**Determination of the share of Se replaced by S that yields a target transverse speed of sound in CdSe (wurtzite)**

For CdSe (wurtzite), the share of Se replaced by S is sought at which the transverse speed of sound comes to 1.66 km/s, with a tolerance of 0.01 km/s. The runs are PBEsol calculations performed in the unnamed plane-wave code. The set of settings at which runs are possible is limited to 0, 16.7, 50, 83.3 and 100 %.

The search begins at 0 %, where the value is 1.63 km/s. The search began at an extreme of the available settings. The value obtained there was too low, which leaves only settings on one side. Of these, 16.7 % is taken next and gives 1.66 km/s. With this result inside the tolerance, the search ends.